The search is for a crystal among 9 crystals of space group R-3c whose minimum direct gap is 1.19 eV, within 0.10 eV. Candidates are calculated one at a time with LDA in Quantum ESPRESSO 7.5. The geometries come from an earlier relaxation with r2SCAN.

The search can draw on the mean atomic mass of each candidate, already known and given in the table below.

| candidate | mean atomic mass (u) |
|---|---|
| LaAlO3 | 43 |
| AgNO3 | 34 |
| In2O3 | 56 |
| LiNO3 | 14 |
| GaBO3 | 26 |
| Ga2O3 | 37 |
| LaCrS3 | 57 |
| InBO3 | 35 |
| NaNO3 | 17 |

For crystals of space group R-3c, previous results indicate that the minimum direct gap is mostly smaller where the mean atomic mass is higher. The search uses this to select candidates.

The calculation for the first candidate, AgNO3, yields 1.72 eV. This is too high, so a crystal with a higher mean atomic mass comes next: LaAlO3, with a mean atomic mass of 43 u. It gives 3.86 eV. The value for LaAlO3 departs from the target, which the rule of thumb did not predict. The mean atomic mass is thus not all that counts, and the search proceeds. Since the value is too high, LaCrS3 is chosen next for its higher mean atomic mass of 57 u. It yields 0.44 eV. A linear estimate from the last two results places the target near a mean atomic mass of 54 u. The closest remaining candidate is In2O3, at 56 u, which yields 1.14 eV. The value matches 1.19 eV within the tolerance, so this is the crystal sought.